We seek, among 15 gold-doped crystals, a crystal whose change in volume per atom is 1.6 %, to within 0.2 %. Candidates are calculated one after another with PET-OMat-S in UPET. The distance to the site's neighbours of each candidate has been calculated before. The table that follows reports these results.

\begin{tabular}{lrrr}
\hline
candidate & crystal structure & defect & mean distance to neighbours (Å) \\
\hline
Co5NiS8 & F-43m & Au-doped, cell of 56 atoms & 2.3774 \\
Ti2AlPt2P & R3m & Au-doped, cell of 24 atoms & 2.6470 \\
LiPd2Ge & Heusler & Au-doped, cell of 32 atoms & 2.6714 \\
MgZn2Hg2Te5 & I-4m2 & Au-doped, cell of 50 atoms & 2.7663 \\
CoSi2 & fluorite & Au-doped, cell of 24 atoms & 2.5225 \\
Al3CoCu & P3m1 & Au-doped, cell of 30 atoms & 2.6738 \\
CoIrSi4 & R-3m & Au-doped, cell of 24 atoms & 2.5657 \\
Si & diamond & Au-doped, cell of 54 atoms & 2.4219 \\
Al6Ag & R-3 & Au-doped, cell of 28 atoms & 2.8697 \\
CdZnS2 & R3m & Au-doped, cell of 28 atoms & 2.5446 \\
SrZn2Sb2 & P-3m1 & Au-doped, cell of 30 atoms & 2.8872 \\
SrCd2AsP & P4mm & Au-doped, cell of 30 atoms & 3.1189 \\
Th8Cd3Cu & P422 & Au-doped, cell of 24 atoms & 2.8509 \\
SiO2 & rutile & Au-doped, cell of 48 atoms & 1.9980 \\
Mg2SiGeO6 & R3 & Au-doped, cell of 40 atoms & 2.3367 \\
\hline
\end{tabular}

Among gold-doped crystals, a larger distance to the site's neighbours has in earlier results mostly gone together with a smaller change in volume per atom. The search draws on this tendency. For Au-doped SrZn2Sb2, the first candidate, the calculation yields 0.6 %. This is too low, so a crystal with a smaller distance to the site's neighbours comes next. It is Au-doped Al3CoCu, with a distance to the site's neighbours of 2.6738 Å, and it gives 1.6 %. This meets the target of 1.6 % within the tolerance. The crystal sought has been found after two runs.